Using PBE in VASP, we calculate the elastic constant C33 of 16 crystals of three elements one at a time until we find one at 448.89 GPa, within 20.00 GPa. Previous calculations supply the volume per atom of each candidate. They are summarised in the following table.

| candidate | structure | volume per atom (Å³) |
|---|---|---|
| GaAlP2 | R3m | 20.87 |
| Si2PbC3 | P3m1 | 13.00 |
| LaAl2Pb2 | P-3m1 | 29.01 |
| TiSi2C3 | I-4m2 | 11.41 |
| HfGeO4 | P-42_1m | 11.22 |
| In2AsN | P-4m2 | 22.11 |
| ZnCd2Te3 | I-4m2 | 33.92 |
| Si4SnC5 | P3m1 | 11.60 |
| HfGeN2 | P4/mmm | 11.95 |
| AlGa4P5 | I-4m2 | 20.87 |
| TiTaCo2 | P4/mmm | 13.51 |
| LiRuN | P6_3mc | 12.75 |
| TaInO2 | P-6m2 | 14.38 |
| Al3Ni2Rh | P4/mmm | 12.61 |
| ZrNbC2 | P4/mmm | 12.09 |
| Cs2CdCl4 | I4/mmm | 35.43 |

We let earlier results guide the search. For crystals of three elements, those with a larger volume per atom have mostly shown a lower elastic constant C33.

Our first calculation was for GaAlP2. Its elastic constant C33 is 163.34 GPa. The result is below the target, which points to a crystal with a smaller volume per atom. Next is HfGeO4 (11.22 Å³), giving 448.14 GPa. This crystal is the one we were looking for, so the search stops here.